## Finding the strain along [001] under uniaxial stress at which NaZnP (P4/nmm) reaches a target maximum zone-centre phonon frequency without LO shift

Target: a maximum zone-centre phonon frequency without LO shift of 303.40 cm⁻¹ for NaZnP (P4/nmm), within 0.70 cm⁻¹. Setting to vary: strain along [001] under uniaxial stress. Each value is calculated with PBEsol in VASP. The available settings are -3, -1.5, 0, +1.5 and +3 %. No other values can be run.

Starting at 0 % gives 295.53 cm⁻¹. The value is too low. We do not yet know the direction, so we try -1.5 %. This gives 299.50 cm⁻¹.

A straight line through the last two runs reaches the target at about -3.0 %. The nearest available setting is -3 %. It gives 303.52 cm⁻¹. The tolerance is met, and no further run is needed.